The aim is to find the uniaxial strain along z that gives Be (hcp) a pressure of 3.5 GPa, within 0.3 GPa. This is worked out with a series of calculations using PBE in the unnamed code. Only -3, -2.5, -2, -1.5, -1, -0.5, +0.5, +1, +1.5, +2, +2.5 and +3 % are available as settings for the runs.

We start at +2 % and get −2.5 GPa. Physics gives a clear hint here, since stretching a crystal lowers the pressure in it. As the value so far is too low, the next step is −0.5 %, which yields 0.7 GPa. A straight line through the last two runs reaches the target at about −2.69 %. The nearest available setting is −2.5 %, which gives 3.6 GPa. That is within the tolerance, so the search ends here after three runs.

Here is the full list of runs, set out in the order in which they were made.

```
strain (%),pressure (GPa)
2,-2.5
-0.5,0.7
-2.5,3.6
```